Adjusting biaxial strain in the (100) plane to reach a chosen band gap in GeO2 (rutile)

Task: set the biaxial strain in the (100) plane so that the band gap of GeO2 (rutile) is 3.32 eV, within 0.03 eV. Method: HSE06. Program: VASP. The crystal structures were relaxed beforehand with r2SCAN, a different method. The available settings are -1, 0, +1 and +2 %. No other setting can be run.

The first run, at 0 %, gives 3.65 eV. The value is too high. One run does not show the direction. A second run at −1 % gives 3.86 eV. From the last two runs, a straight line puts the target at about +1.6 %. At +2 %, the closest setting, the run gives 3.30 eV. At +2 %, the result is 3.30 eV. The target is met after three runs.